To establish the pressure that gives Hf2SiC (Pmmn) a lattice parameter a of 3.211 Å (tolerance 0.005 Å), a series of r2SCAN calculations was performed with VASP 6.6.1. Runs are available at 0, 3, 6 and 12 GPa and at no other settings.

An initial calculation at 0 GPa returned 3.254 Å.
The current result was too high, and given that pressure usually shortens the lattice parameters, the appropriate next setting was 3 GPa. This run returned 3.239 Å.
From a linear estimate through the last two runs, the target should be reached at roughly 8.6 GPa. At 6 GPa, the closest accessible setting, the value was 3.225 Å.
As the shift was in the right sense but too small, the search continued to 12 GPa, where the value was 3.198 Å.
No setting met the tolerance. The target of 3.211 Å lies between the results for 6 GPa and 12 GPa, which are neighbouring settings, but neither result is close enough. The nearer of the two is 12 GPa, with 3.198 Å, and linear interpolation between them places the target at about 9.1 GPa.